Calculations with UPET 0.3.1 at the PET-OMAD-S level were carried out candidate by candidate to find which of 15 crystals that contain magnesium has a Debye temperature of 160.37 K within 10.00 K.

From earlier calculations, the volume per atom is available for all candidates. These values are listed below.

| candidate | structure | volume per atom (Å³) |
|---|---|---|
| LiMg2Pt | Heusler | 16.1 |
| MgPtPb | Imma | 20.3 |
| MgCdTe2 | R3m | 33.8 |
| MgSnO3 | R-3 | 11.3 |
| MgGeP2 | I-42d | 21.9 |
| Mg6Sb3As | Cm | 24.5 |
| Mg4Cu4SnSb3 | P-43m | 19.4 |
| MgZn2N2 | P-3m1 | 10.8 |
| MgZn5Te6 | Pmm2 | 28.8 |
| Mg8Te3Se4S | R-3m | 21.9 |
| Mg2ZnCuS4 | P4mm | 16.1 |
| Mg2Cd6Se5S3 | R3m | 20.8 |
| MgHg3Se2S2 | P3m1 | 26.4 |
| Mg2Zn3SeS4 | R3m | 21.2 |
| Mg3CdHgSe4S | Pm | 26.3 |

Since earlier results for crystals that contain magnesium show that a larger volume per atom mostly goes with a lower Debye temperature, the candidates are chosen with this in mind.

The search starts with Mg3CdHgSe4S, which yields a Debye temperature of 191.26 K.

With the result above the target, we turned to MgZn5Te6, whose volume per atom of 28.8 Å³ is larger, and found 211.38 K.

This result for MgZn5Te6 goes against the rule of thumb, moving away from the target, and so the volume per atom cannot be all that matters. Being too high, this led us to a candidate with a larger volume per atom, namely MgCdTe2 (33.8 Å³), for which the calculation gives 157.69 K.

Since this lies within the tolerance, this crystal is the one that was looked for, and three runs were needed in all.